The question was at which biaxial strain in the (001) plane the density of La2MgTiO6 (P2_1/c) came to 5.943 g/cm³, within 0.020 g/cm³. This was answered by PET-MAD-S 1.6 calculations in UPET. We could run the calculations at -3, -1.5, 0, +1.5 and +3 %, and at no other settings.

Run 1 was made at +1.5 % and gave 5.987 g/cm³. Since the value was too high and stretching a crystal usually lowers its density, the setting was moved to +3 %. That run gave 5.869 g/cm³. Between the neighbouring settings +1.5 % and +3 % the result crossed the target, 5.943 g/cm³, but neither run landed within the tolerance. Best result: +1.5 %, giving 5.987 g/cm³. A straight-line estimate placed the target near +2.1 %.